## Screening crystals of space group Pmm2 by density

For 12 crystals of space group Pmm2, SevenNet-0+D3(BJ) calculations in SevenNet determine the density one crystal at a time until one matches 4.13 g/cm³ within 0.10 g/cm³. Each candidate comes with a known mean atomic mass, listed below.

```
candidate,mean atomic mass (u)
AlB7P8,22
In2BrClO2,63
WMo3S8,61
SrMgZrHfO6,48
Na2HgGeO4,48
TiSnN2Cl2,44
CaHf2PbO6,70
Ba3HfTi2O9,55
Sr2ZrTiO6,41
Na2TaNbO6,42
Sr2ZrPbO6,57
Ti2BrN2F,37
```

In earlier results, crystals of space group Pmm2 whose mean atomic mass is higher mostly show a density that is higher. The choice of candidates relies on this.

SrMgZrHfO6 comes first and gives a density of 5.52 g/cm³. That is too high, so the next candidate has a lower mean atomic mass: Ti2BrN2F, at 37 u. It gives 4.21 g/cm³. With this result inside the tolerance, the search is complete.